# Searching films with (11-20) faces that contain copper for a wanted value of surface energy

Using EAM in LAMMPS, we calculated the surface energy of one candidate at a time, looking among 15 films with (11-20) faces that contain copper for a value of 2.0 J/m² within 0.1 J/m².

From earlier calculations, the mean nearest-neighbour distance was available for all candidates, as shown here.

| candidate | crystal structure | film | mean nearest-neighbour distance (Å) |
|---|---|---|---|
| CoCu2Ag(11-20) | P3m1 | 3.9 Å | 2.5050 |
| Al3CuAg(11-20) | P3m1 | 4.3 Å | 2.6075 |
| AlCoCu(11-20) | P3m1 | 4.0 Å | 2.5149 |
| Cu(11-20) | hcp | 3.8 Å | 2.4954 |
| Al3Cu4(11-20) | R-3m | 4.0 Å | 2.5230 |
| Co2Ni3Cu2(11-20) | R3m | 5.0 Å | 2.4659 |
| Al7Cu(11-20) | R-3m | 5.7 Å | 2.6971 |
| Cu2Au(11-20) | CdI2 type | 5.4 Å | 2.5154 |
| TiAlCu(11-20) | P3m1 | 4.2 Å | 2.6528 |
| CoNiCu(11-20) | P3m1 | 3.7 Å | 2.4592 |
| AlNiCu2(11-20) | P3m1 | 8.0 Å | 2.5174 |
| FeNiCu(11-20) | P3m1 | 3.7 Å | 2.4623 |
| Al3Cu(11-20) | R-3m | 4.3 Å | 2.5808 |
| CoCuAg(11-20) | P3m1 | 4.0 Å | 2.5061 |
| Al4NiCu2(11-20) | R3m | 4.1 Å | 2.5809 |

For films with (11-20) faces that contain copper, earlier results indicated that a larger mean nearest-neighbour distance mostly went with a lower surface energy. We used this to choose among the candidates.

The first candidate was Al4NiCu2(11-20), whose surface energy came out as 1.4 J/m². Since the value was below the target, the search moved to a smaller mean nearest-neighbour distance with CoNiCu(11-20), at 2.4592 Å, which gave 2.0 J/m². This crystal met the target within the tolerance, and the search ended after two runs.